The question considered here is which of 13 crystals that contain indium has a band gap of 1.349 eV, within 0.060 eV. The band gap is calculated for one candidate at a time with r2SCAN in the unnamed plane-wave code.

As a guide, the table below gives the mean atomic mass, which is known for every candidate:

| candidate | structure | mean atomic mass (u) |
|---|---|---|
| Al4GaInN6 | Cm | 31.4 |
| InSe | Pnnm | 96.9 |
| AlGaInSb3 | Imm2 | 96.1 |
| AlInO3 | I4/mcm | 38.0 |
| CaInAgSe3 | Cm | 83.3 |
| GaInSbAs | Pmc2_1 | 95.3 |
| AlGa2In3N6 | P3m1 | 49.6 |
| TaInSe2S2 | P2_1/c | 86.3 |
| Al5InSb6 | P31m | 81.7 |
| Al3InSb4 | R3m | 85.4 |
| In6Sb2AsP3 | P3m1 | 91.7 |
| GaIn3Sb4 | R3m | 112.7 |
| YIn3N4 | Cmmm | 61.2 |

Among crystals that contain indium, a higher mean atomic mass has generally gone together with a smaller band gap in earlier results, and the search makes use of this. Starting with In6Sb2AsP3, one obtains a band gap of 0.000 eV. A lower mean atomic mass is called for, as the last value was too low. For AlGa2In3N6, with a mean atomic mass of 49.6 u, the calculation gives 0.544 eV. The value lies below the target. The search therefore turns to Al4GaInN6, whose mean atomic mass of 31.4 u is lower, and obtains 2.797 eV. Drawing a straight line through the last two points, one expects the target at a mean atomic mass of roughly 43.1 u. AlInO3, with 38.0 u, lies nearest to this and yields 1.385 eV. Its value lies within the tolerance, and this crystal is accordingly the one that was sought. The search required four runs.